This run series determines the pressure at which the volume per atom of SiC (R3m) reaches 10.10 Å³, within 0.04 Å³. Each run is a vdW-DF-cx calculation in SIESTA. Calculations are restricted to the settings 0, 5, 10 and 20 GPa.

At 5 GPa, the first run gives 10.34 Å³. The current value is too high. It is known that pressure lowers the volume per atom. The search therefore moves to 10 GPa, which gives 10.12 Å³. The result matches the target of 10.10 Å³ within the tolerance. No further runs are needed.